Adjusting the biaxial strain in the (0001) plane to reach a target band gap in Al3GaInN5 (R3m)

Here we search for the biaxial strain in the (0001) plane that gives Al3GaInN5 (R3m) a band gap of 1.602 eV, to within 0.009 eV. The calculations are done with r2SCAN, using VASP 6.6.1. The crystal structures used here were relaxed beforehand with a different method, PBE. To answer this, we work with a short list of settings: -2, -1, 0, +1 and +2 %. No other settings can be used for the runs.

Our first calculation is at +1 %, and the result is 1.633 eV. So far the value is too high. To learn which way to move, we need a second point, and we take it at -1 %. The result is 1.541 eV. A linear estimate from the last two runs puts the target at about +0.3 %. The nearest setting we can use is 0 %, which gives 1.597 eV. That result lies within the tolerance, and we can stop here. The search took three runs.

The following table gathers the runs we have just walked through, from first to last.

<table>
<tr><th>strain (%)</th><th>band gap (eV)</th></tr>
<tr><td>1</td><td>1.633</td></tr>
<tr><td>-1</td><td>1.541</td></tr>
<tr><td>0</td><td>1.597</td></tr>
</table>